The task is to find, among 8 crystals of the CsCl type, a crystal whose maximum zone-centre phonon frequency without LO shift is 291.2 cm⁻¹ within 7.0 cm⁻¹. Each candidate is calculated in turn with AM05, using Quantum ESPRESSO 7.5.

Before the search, the mean nearest-neighbour distance of each candidate is known from previous calculations, as listed below.

```
candidate  mean nearest-neighbour distance (Å)
CsBr                                      3.75
CsI                                       4.00
CsCl                                      3.60
YMg                                       3.27
InRh                                      2.76
MgTl                                      3.14
LaMg                                      3.40
MgRh                                      2.68
```

For crystals of the CsCl type, earlier results link mean nearest-neighbour distance and maximum zone-centre phonon frequency without LO shift: where the mean nearest-neighbour distance is larger, the maximum zone-centre phonon frequency without LO shift is mostly lower. This trend guides the choice.

The first candidate is CsCl, with a maximum zone-centre phonon frequency without LO shift of 74.9 cm⁻¹.

This is too low, so the next candidate has a smaller mean nearest-neighbour distance: MgRh, at 2.68 Å. It gives 288.2 cm⁻¹.

MgRh meets the target with 288.2 cm⁻¹.